Searching crystals that contain nitrogen for a wanted mean nearest-neighbour distance

Among 15 crystals that contain nitrogen, we want one whose mean nearest-neighbour distance comes to 1.89 Å, within 0.02 Å. The calculations use MACE-MPA-0 in MACE, one candidate at a time.

Here is the mean atomic mass of each candidate, which is already known:

\begin{tabular}{lr}
\hline
candidate & mean atomic mass (u) \\
\hline
ZrHfNbN3 (P3m1) & 67 \\
Ti3MoN4 (Pmmm) & 37 \\
NbCrN2 (R-3m) & 43 \\
Al2In4Sb5N (P3m1) & 95 \\
ScAl3Ga2N6 (P3m1) & 29 \\
NbCr3N4 (P4/mmm) & 38 \\
InBAsN (R3m) & 54 \\
Al2AsN (P3m1) & 36 \\
Hf3C2N (P-3m1) & 96 \\
TaNb5N6 (P-62m) & 61 \\
Nb2CrCN2 (Imm2) & 46 \\
LuYN2 (P-3m1) & 73 \\
Al8C3N4 (R-3m) & 21 \\
ZrHf2VN4 (Pmm2) & 69 \\
ScAl2GaN4 (Pm) & 28 \\
\hline
\end{tabular}

Here is a helpful pattern from earlier results: among crystals that contain nitrogen, the mean atomic mass and the mean nearest-neighbour distance mostly rise together. So we let the mean atomic mass guide our choice.

We start with LuYN2. Its mean nearest-neighbour distance comes out as 2.41 Å. Since the result is too high, the next candidate should have a lower mean atomic mass. We take Al8C3N4 (21 u) and get 1.90 Å. We have found our crystal, so the search is finished.